## Strain along [001] under uniaxial stress as a control parameter for the band gap of LuVO4 (I4_1/amd)

At which strain along [001] under uniaxial stress does the band gap of LuVO4 (I4_1/amd) come to 2.874 eV, within 0.008 eV? This is determined from PBE calculations carried out in the unnamed code. Calculations can be carried out only at 0, +1.5, +3 and +4.5 %.

The initial run is made at 0 % and yields 2.897 eV.

The search began at an extreme of the available settings. The value obtained there was too high, which leaves only settings on one side. Of these, +1.5 % is taken next and gives 2.856 eV. The search ends without a suitable setting. Although 2.874 eV lies between the results for the adjacent settings 0 % and +1.5 %, both fall outside the tolerance. The nearer result is that for +1.5 %, 2.856 eV, and a straight line between the two reaches the target at about +0.8 %.